# Setting the minimum direct gap of NaNbO3 (R3m) through the biaxial strain in the (0001) plane

The task is set for NaNbO3 (R3m). At which biaxial strain in the (0001) plane does its minimum direct gap come to 3.400 eV, within 0.008 eV? Calculations with WC in Elk 10.4.9 are used to answer this. A separate method, PBE, was used earlier to relax the structures. No settings other than -1.5, -0.75, 0, +0.75 and +1.5 % can be used for the runs.

The starting point is 0 %. There, 3.385 eV is found. The value is too low. Which way to go cannot be told from one run. A second run at −1.5 % gives 3.309 eV. That step led away from the target. The next run is made at +1.5 %, giving 3.460 eV. The target lies between the results at 0 % and +1.5 %. So +0.75 % is tried next, between them. It gives 3.425 eV. No setting meets the tolerance. The target of 3.400 eV lies between the results of 0 % and +0.75 %, which are neighbours among the available settings. Neither result is close enough. The nearest is obtained with 0 %, at 3.385 eV. A straight line between the two results reaches the target at about +0.28 %.